My aim is a crystal among 14 crystals of two elements with a density of 9.378 g/cm³, give or take 0.200 g/cm³. I run PBEsol calculations in VASP for one candidate after another.

Here is the mean atomic mass of every candidate, known in advance.

| candidate | mean atomic mass (u) |
|---|---|
| NiSi (P4/mmm) | 43 |
| Al3Ag (P4/mmm) | 47 |
| Fe2Pd (P6_3/mmc) | 73 |
| TeSe5 (C2) | 87 |
| AgO (P2_1/c) | 62 |
| AsTe (NiAs type) | 101 |
| GaNi2 (P6_3/mmc) | 62 |
| Al7Ni (I4/mmm) | 31 |
| Ni5Ge3 (Cmmm) | 64 |
| Ta2Se3 (P2_1/m) | 120 |
| CrF3 (R-3c) | 27 |
| Na2Te (antifluorite) | 58 |
| CoNi (P4/mmm) | 59 |
| Co2Si3 (P-4c2) | 40 |

I used a trend from earlier results for crystals of two elements. Those with a higher mean atomic mass mostly also have a higher density.

1. First I calculated GaNi2, and the density is 9.102 g/cm³.
2. The value is too low. So the next pick is Ni5Ge3, whose mean atomic mass is higher, at 64 u. It gives 9.101 g/cm³.
3. Against the rule of thumb, Ni5Ge3 took the result further from the target. The mean atomic mass is clearly not the only factor, and the search goes on. Since the result is too low, I moved to Fe2Pd, whose mean atomic mass is higher at 73 u. The result is 9.343 g/cm³.

This crystal meets the target of 9.378 g/cm³, and I stopped the search here.